Goal: find the pressure at which the volume per atom of GaSe (R3m) equals 22.213 Å³ to within 0.100 Å³. Method: r2SCAN+rVV10 calculations in VASP 6.6.1. The available settings are 0, 1.5, 3 and 4.5 GPa. Values between them cannot be run.

Run 1 is at 0 GPa and gives 24.602 Å³. The next run uses 1.5 GPa and gives 23.507 Å³. This choice follows from two facts: the value so far is too high, and pressure lowers the volume per atom. A linear estimate from the last two runs puts the target near 3.3 GPa. We use the closest available setting, 3 GPa. It gives 22.772 Å³. A straight line through the last two runs reaches the target at about 4.1 GPa. The nearest available setting is 4.5 GPa, and it gives 22.188 Å³. This result is within the tolerance, and the search ends after four runs.